Finding the biaxial strain in the (001) plane that gives MgGe2SnN4 (Cm) a chosen in-plane stress

What biaxial strain in the (001) plane gives MgGe2SnN4 (Cm) an in-plane stress of 2.50 GPa, within 0.50 GPa? PET-MAD-S 1.6+D3(BJ) calculations in UPET provide the answer. Calculations are available only at -2.4, -1.2, +1.2 and +2.4 %.

At -2.4 %, the first run gives -5.69 GPa.

+1.2 % comes next and gives 2.49 GPa. It was chosen because the value so far is too low and more stretching needs more tensile stress.

This is within the tolerance, so the search ends after two runs.